This part of the work searches over biaxial strain in the (001) plane for MgScS2I (I-4m2) until its volume per atom matches 26.387 Å³ to within 0.040 Å³, using PET-MAD-S 1.6 calculations in UPET. Runs are only possible at -1.5, -0.75, 0, +0.75 and +1.5 %.

Starting from 0 %, we get 26.824 Å³.

So far the result is too high. Since stretching a crystal usually gives it more volume, we moved to -0.75 % next, and that gave 26.616 Å³.

From the last two points, a straight line hits the target at roughly -1.58 %. The closest setting on offer is -1.5 %, with a result of 26.403 Å³.

That result falls inside the tolerance, which completes the search.